Reaching a target volume per atom for Ga3InSbN3 (Cm) by varying the biaxial strain in the (001) plane

At which biaxial strain in the (001) plane does the volume per atom of Ga3InSbN3 (Cm) reach 19.417 Å³, within 0.040 Å³? We answer this with AM05 calculations in SIESTA 5.4.2. Runs are only possible at the following settings: -2.4, -1.2, 0, +1.2 and +2.4 %.

A first calculation at +1.2 % yields 19.212 Å³. It is well established that stretching a crystal usually gives it more volume. With the current value too low, the sensible next choice is +2.4 %, and it yields 19.421 Å³. With the result inside the tolerance around the target of 19.417 Å³, the search is complete.